Ge3Sn (P2_1/m): the biaxial strain in the (001) plane required for a given density

Calculations with LDA in CP2K were used to find the biaxial strain in the (001) plane at which Ge3Sn (P2_1/m) has a density of 5.78 g/cm³, within 0.01 g/cm³. Runs can only be carried out at the following settings: -0.8, 0, +0.8 and +1.6 %.

A value of 5.71 g/cm³ was obtained from the first run, at 0 %.

The run so far gave a value that is too low, and stretching a crystal usually lowers its density. This points towards −0.8 %, which was run next and gave 5.77 g/cm³.

That meets the target: at −0.8 %, a value of 5.77 g/cm³ was obtained, after two runs in total.